Among 9 crystals that contain copper, a crystal with a maximum zone-centre phonon frequency without LO shift of 720 cm⁻¹ within 20 cm⁻¹ is sought. The candidates are calculated one after another with MACE-MPA-0 in MACE.

Values of the volume per atom are available from earlier calculations for all candidates and are collected in the table below.

| candidate | volume per atom (Å³) |
|---|---|
| Ni4CuPdSn2 (R-3m) | 13.741 |
| Al2CuAgO4 (P-6m2) | 10.923 |
| CuPt (R-3m) | 13.989 |
| Fe3Cu5 (Pmm2) | 12.001 |
| AlCuRu2 (Pmm2) | 13.573 |
| Al3Cu2AgO6 (C2/m) | 10.724 |
| AlCu5 (P2/m) | 12.380 |
| Cr6CoCu (P-6m2) | 11.696 |
| Al3Ni2Cu2 (C2/m) | 12.487 |

The choice of candidates was guided by earlier results for crystals that contain copper, according to which those with a larger volume per atom mostly show a lower maximum zone-centre phonon frequency without LO shift.

For CuPt, the first crystal calculated, the maximum zone-centre phonon frequency without LO shift comes out as 220 cm⁻¹. The result lies below the target. Accordingly, Al2CuAgO4, whose volume per atom of 10.923 Å³ is smaller, is calculated next and gives 732 cm⁻¹. This crystal is therefore the one that was sought, and the search was concluded after two runs.